We want the biaxial strain in the (0001) plane at which the density of Zn2PCl (P3m1) comes to 3.840 g/cm³, give or take 0.010 g/cm³. Calculations with PBE+D3(BJ) in Quantum ESPRESSO 7.5 should tell us. The choice is restricted to the settings we can actually run, which are -3.6, -2.4, -1.2 and 0 %.

At 0 %, the first result is 3.701 g/cm³. So far the result is too low. We know that stretching a crystal usually lowers its density, so that points to -2.4 % as the next setting. It gives 3.837 g/cm³. That is inside the tolerance, so the search stops here after two runs.